The minimum direct gap of Na2HgO2 (I4/mmm) should come to 3.16 eV, within 0.01 eV. I search over the biaxial strain in the (001) plane, with HSE06@PBE in GPAW. The geometries come from an earlier PBEsol relaxation. Runs are possible at -4.5, -3, -1.5 and 0 % only.

Starting point -4.5 %. Result: 3.01 eV. Since the first run sat at an extreme setting and gave too low a value, only one direction is left to search. The next run used -1.5 %. It gave 3.16 eV. That meets the target of 3.16 eV, and I end the search.